Screening of crystals of space group P3m1 for a target effective hole mass

To identify a crystal with an effective hole mass of 0.71 mₑ (tolerance 0.02 mₑ) among 13 crystals of space group P3m1, PBE calculations were run in GPAW for one candidate at a time. Values of the minimum direct gap from earlier calculations are given for all candidates in the table that follows.

```
candidate	minimum direct gap (eV)
CsLiS2	1.237
Zn4Te2SeS	0.379
ScAl2BP4	0.825
AlGa2As2P	0.821
AlIn2P3	1.073
Mg5Zn3SeS7	1.960
Mg2Zn4SeS5	1.774
Na3Li3Sb2	0.927
MgZn5Cd2Se8	0.879
Ge3TeSeS	0.586
AlIn5P6	0.766
AlGa2P3	1.707
Mg8TeSe3S4	1.307
```

Candidates were selected using the trend found earlier for crystals of space group P3m1: a larger minimum direct gap mostly came with a larger effective hole mass. Starting with AlIn5P6, we obtained 0.18 mₑ. As the last result was too low, the search moved to a larger minimum direct gap and took Mg8TeSe3S4 (1.307 eV), giving 0.48 mₑ. According to a linear estimate, the target corresponded to a minimum direct gap of about 1.722 eV. The next candidate was AlGa2P3 (1.707 eV), which gave 0.23 mₑ. Contrary to the expected trend, AlGa2P3 gave a value further from the target, which showed that the minimum direct gap was not the sole factor. The search was continued. Since the value fell short of the target, the next candidate had a larger minimum direct gap. This was Mg5Zn3SeS7 (1.960 eV), which gave 0.71 mₑ. This value agreed with the target of 0.71 mₑ within the tolerance, and the crystal was taken as the one sought.